Target: a minimum direct gap of 0.71 eV for GaInS2 (P-6m2), with a tolerance of 0.04 eV. The setting to vary is the biaxial strain in the (0001) plane, and the calculations use r2SCAN+rVV10 in VASP. We can only run the calculations at 0, +1.5, +3 and +4.5 %.

Run one is at 0 %. It gives 1.53 eV. The value from the first run, made at the extreme setting, is too high. With only one direction left, we take +3 % next. The result is 0.96 eV. Following a straight line through the two latest results, the target should lie near +4.3 %. The run at +4.5 %, the nearest setting, gives 0.69 eV. The result matches the target within the tolerance, so we stop here.

Below is the full list of runs, kept in the order in which they were done.

| strain (%) | minimum direct gap (eV) |
|---|---|
| 0 | 1.53 |
| 3 | 0.96 |
| 4.5 | 0.69 |